Candidates from crystals that contain carbon for a given minimum direct gap

Using ABINIT 10.8.3 with PBE, candidates among 10 crystals that contain carbon are calculated one by one until one has a minimum direct gap of 6.422 eV, within 0.200 eV.

Earlier calculations give the volume per atom of each candidate:

| candidate | structure | volume per atom (Å³) |
|---|---|---|
| ZrC | zinc blende | 16.497 |
| SnCO4 | Cc | 13.422 |
| Al5C3N | P6_3/mmc | 11.309 |
| Si5PbC6 | P3m1 | 11.699 |
| SiC | zinc blende | 10.505 |
| Al2CO | P-6m2 | 10.694 |
| SiCO4 | P2_1 | 11.004 |
| MgCO3 | R-3c | 9.633 |
| CO2 | P3_121 | 7.343 |
| Mg2Te3C2O3 | C2 | 24.399 |

Choice of candidate uses a trend from earlier results: among crystals that contain carbon, those with a larger volume per atom mostly have a smaller minimum direct gap. Run 1 is MgCO3. Result: 5.700 eV. The result is below target. Next comes CO2, whose volume per atom is smaller at 7.343 Å³, and it gives 6.309 eV. It meets the target of 6.422 eV. This is the crystal sought.